For SiGe (Pmma), the task is to find the thickness of a hydrogen-capped film with (100) faces at which the band gap comes to 2.1 eV, give or take 0.1 eV. The runs were done with PBE in GPAW. Since the calculations can only be done at 4, 7.9, 11.9 and 15.8 Å, the question really comes down to which of these settings gets closest.

The first run, at 15.8 Å, gives 0.8 eV. Starting at an extreme setting has a useful consequence here: the value was too low, so every remaining candidate lies on the same side. The next run used 11.9 Å and returned 1.0 eV. That step went the right way but not far enough, so the next run is at 7.9 Å, further on. It gives 1.3 eV. This is closer, but still short of the target. So I went on to 4 Å, which gives 2.1 eV. This is close enough to the target of 2.1 eV, and the search ends after four runs.

The table below collects all of these runs, in the sequence in which they were carried out.

\begin{tabular}{lr}
\hline
thickness (Å) & band gap (eV) \\
\hline
15.8 & 0.8 \\
11.9 & 1.0 \\
7.9 & 1.3 \\
4 & 2.1 \\
\hline
\end{tabular}